## Finding the biaxial strain in the (11-20) plane that gives Y (hcp) a target product of resistivity and mean free path

This search asks at which biaxial strain in the (11-20) plane the product of resistivity and mean free path of Y (hcp) reaches 9.76 ×10⁻¹⁶ Ω m², within 0.02 ×10⁻¹⁶ Ω m². PBEsol calculations in the unnamed code answer it. The data set contains runs at -1.5, -0.75, 0, +0.75 and +1.5 % only.

We start at 0 % and obtain 9.94 ×10⁻¹⁶ Ω m². Too high, but one run leaves the direction unknown. We therefore run at +0.75 %, which yields 10.10 ×10⁻¹⁶ Ω m². A linear estimate from the last two runs puts the target near -0.84 %. We run at -0.75 %, the closest setting available, and obtain 9.92 ×10⁻¹⁶ Ω m². A straight line through the last two runs reaches the target at about -2.08 %. The nearest available setting is -1.5 %, which gives 9.76 ×10⁻¹⁶ Ω m². This value falls within the tolerance of the target, so the search ends here after four runs.